Which of 12 crystals that contain sulfur has a mean nearest-neighbour distance of 2.63 Å, within 0.01 Å? We calculate the mean nearest-neighbour distance with vdW-DF-cx in SIESTA, one candidate after another.

Each candidate comes with a known mean atomic mass, collected in the table below.

```
candidate	structure	mean atomic mass (u)
TaAgS2	P6_3mc	88.23
Mg3Zn2CdS6	Pm	42.37
ZrHfSe3S3	Pm	75.35
TaMoTe2S2	P-6m2	99.37
HfMoTe2S2	P-6m2	98.96
InS	C2/m	73.44
AlCuS2	I-42d	38.66
W4Te3S5	Pm	106.54
GaSBr	Pmmn	60.56
Ba2S3	I4_1md	74.17
VS2	CdI2 type	38.35
SnPbSeS	R3m	109.24
```

Among crystals that contain sulfur, a higher mean atomic mass mostly goes with a larger mean nearest-neighbour distance, according to earlier results. The search uses this to pick the next candidate.

The first candidate is SnPbSeS, and its mean nearest-neighbour distance comes out as 2.96 Å.

The result is too high. A lower mean atomic mass points to GaSBr, with 60.56 u, and the calculation gives 2.46 Å.

A linear estimate from the last two results places the target near a mean atomic mass of 77.11 u. The nearest remaining candidate is ZrHfSe3S3 (75.35 u), which yields 2.46 Å.

We continue with TaMoTe2S2, whose mean atomic mass is higher at 99.37 u, because the last result is too low. This yields 2.63 Å.

This crystal is the one the search looks for, so it ends here.